We want the density of Ga5InN6 (Cm) at 4.4 g/cm³, within 0.1 g/cm³. Calculations with PBE in VASP 6.6.1 tell us which share of Ga replaced by Al achieves this. We treat the settings as a discrete list: 0, 40, 60, 80 and 100 %. A run at any value outside this list is not possible.

Our first setting is 60 %. It gives 4.9 g/cm³. Too high. With only one run we lack a direction, so we calculate at 80 % and find 4.5 g/cm³. With this value inside the tolerance, the search is complete after two runs.